One at a time, 12 crystals that contain tungsten are calculated with LDA in FLEUR until one gives a minimum direct gap of 0.822 eV within 0.030 eV. Before the present calculations, each structure was relaxed with rVV10. The table below lists the known mean atomic mass of every candidate.

| candidate | mean atomic mass (u) |
|---|---|
| W3MoSe2S6 (P3m1) | 83 |
| WSe2 (R3m) | 114 |
| WMoSe4 (P-3m1) | 99 |
| WTe2 (P6_3/mmc) | 146 |
| WTeSe (P6_3mc) | 130 |
| WMoTe4 (P-6m2) | 132 |
| WTe2 (R3m) | 146 |
| WMo3S8 (P-6m2) | 61 |
| WMoSe4 (P-6m2) | 99 |
| WSe2 (P6_3/mmc) | 114 |
| WMoTe4 (P-3m1) | 132 |
| WS2 (R3m) | 83 |

Among crystals that contain tungsten, a higher mean atomic mass has mostly gone with a smaller minimum direct gap in earlier results. The choice of candidates follows this trend. The first candidate, WMoSe4 (P-6m2), gives a minimum direct gap of 1.180 eV. Since the value is too high, WMoTe4 (P-6m2) is tried next, having a higher mean atomic mass of 132 u. It yields 0.827 eV. This identifies the crystal sought, which concludes the search.